### Searching crystals of space group Imma for a target density

This section searches 12 crystals of space group Imma for one whose density is 6.7 g/cm³, within 0.3 g/cm³. Each candidate is calculated in turn with PBEsol in GPAW.

The following table lists the candidates and their mean atomic masses, which are already known.

```
candidate  mean atomic mass (u)
TiZnO3                       32
Si2C                         23
SrTiO3                       37
YAlO3                        33
PdMoS4                       55
Ti4SiC                       39
HfVRe                       139
CaZn2                        57
HfNiMo                      111
SrZrO3                       45
Mg2HfO4                      42
WSnSe4                      103
```

In earlier results for crystals of space group Imma, a higher density is mostly found together with a higher mean atomic mass. This helps in picking the next candidate.

1. Starting with YAlO3, the calculation gives 5.4 g/cm³.
2. With the value too low, a candidate with a higher mean atomic mass follows. SrZrO3, whose mean atomic mass is 45 u, gives 5.5 g/cm³.
3. This is below the target, and CaZn2 is chosen next for its higher mean atomic mass of 57 u. It yields 4.7 g/cm³.
4. Contrary to the rule of thumb, CaZn2 lies further from the target, which shows that the mean atomic mass alone does not decide the result. The search goes on. With the value too low, a candidate with a higher mean atomic mass follows. WSnSe4, whose mean atomic mass is 103 u, gives 6.7 g/cm³.

This crystal is the one that was looked for, and the search ends after four runs.